The estimated Vickers hardness of crystals that contain gallium and the search for a specified value

Which of 10 crystals that contain gallium has an estimated Vickers hardness of 5.73 GPa, to within 0.30 GPa? To answer this, candidates are calculated one after another with PBE in the unnamed plane-wave code. The table below lists the volume per atom of the candidates, taken from earlier calculations.

```
candidate,structure,volume per atom (Å³)
GaInSb2,P-4m2,33.19
Ga5As2P3,R3m,21.96
GaIn3N4,P-43m,14.90
GaInN2,Cm,13.81
Al2Ga2Sb3As,Pm,28.32
Ga2InAs2P,P3m1,24.66
AlGa3Sb4,Cm,30.04
GaBP2,P3m1,16.04
Ga2AsP,P-4m2,22.23
AlGa2InSbAs3,Cm,26.56
```

Since earlier results for crystals that contain gallium show a lower estimated Vickers hardness mostly where the volume per atom is larger, the candidates are chosen with this in view.

For Al2Ga2Sb3As, the first candidate, the estimated Vickers hardness comes out as 4.67 GPa. The value is below the target. A smaller volume per atom is therefore sought, and Ga2InAs2P (24.66 Å³) is calculated next, giving 5.29 GPa. Drawing a straight line through the two most recent results, one expects the target at a volume per atom of roughly 22.06 Å³. Among those left, Ga5As2P3 (21.96 Å³) is nearest, and its result is 7.06 GPa. According to a linear estimate based on the last two results, the target corresponds to a volume per atom of about 23.99 Å³. Ga2AsP, at 22.23 Å³, is the closest candidate remaining and gives 6.91 GPa. No untried candidate has a volume per atom between 22.23 Å³ and 24.66 Å³, which is the range indicated by the results so far and by the rule guiding the search. The search is therefore closed after four runs. The closest result was 5.29 GPa, for Ga2InAs2P.